The task is to find the strain along [010] under uniaxial stress at which the density of MoAs (Pnma) reaches 9.085 g/cm³, within 0.005 g/cm³. We answer this with HSEsol calculations in the unnamed code. The available settings are -0.75, 0, +0.75 and +1.5 %. Nothing in between can be computed.

Our starting point is 0 %, with a result of 9.114 g/cm³.

It helps to remember that stretching a crystal usually lowers its density. Our value is too high, so +0.75 % is the next setting on the right side, and it gives 9.082 g/cm³.

That is close enough to 9.085 g/cm³, and the search ends after two runs.